The task is to locate the pressure for which the density of Si4SnC5 (I-4m2) equals 4.48 g/cm³, with a tolerance of 0.02 g/cm³. All runs use PBE in CP2K 2026.2. Runs can be carried out at 0, 5, 10 and 15 GPa, and at no other settings.

A first calculation is made at 10 GPa and gives 4.39 g/cm³.

As the result is too low and pressure raises the density, the search moves to 15 GPa. That run gives 4.48 g/cm³. That value is acceptable, and the search is complete.